# Which thickness of a film with (110) faces brings the electron affinity of Li2BrCl (P4/mmm) to its target value

Our aim was to locate the thickness of a film with (110) faces at which Li2BrCl (P4/mmm) has an electron affinity of 1.27 eV, allowing a deviation of 0.01 eV, and we did this through a series of HSE06@PBE calculations in GPAW 26.7.0. We took the crystal structures as relaxed earlier with PBE. Only the settings 5.3, 10.7, 16 and 21.4 Å were available for runs, and no values between them have been computed.

Our starting point was 21.4 Å, where the calculation gave 1.25 eV. After the first run, made at an extreme of the range, came out too low, the direction of the search was fixed, and the following run at 10.7 Å produced 1.32 eV. Since the results at 10.7 Å and 21.4 Å bracket the target, the next run was placed at 16 Å, in between, and gave 1.27 eV. Since this is within the tolerance, the search was complete.

All of the runs described above appear in the next table, listed in the sequence in which they were made.

```
thickness (Å)  electron affinity (eV)
21.4                             1.25
10.7                             1.32
16                               1.27
```